# Reaching a chosen Fermi velocity in ZrHfN2 (P4/mmm) by adjusting the biaxial strain in the (001) plane

At which biaxial strain in the (001) plane does ZrHfN2 (P4/mmm) attain a Fermi velocity of 10.288 ×10⁵ m/s, within 0.009 ×10⁵ m/s? WC calculations in FLEUR address this. The structures used here come from relaxations with PBEsol. Runs are available at -3, -2, -1 and 0 % and at no intermediate values.

At -1 %, the initial calculation yields 10.219 ×10⁵ m/s. This is too low, and one run does not indicate the direction, so a second run at -2 % follows. It gives 10.282 ×10⁵ m/s. The result agrees with the target of 10.288 ×10⁵ m/s within the tolerance, and the search is complete.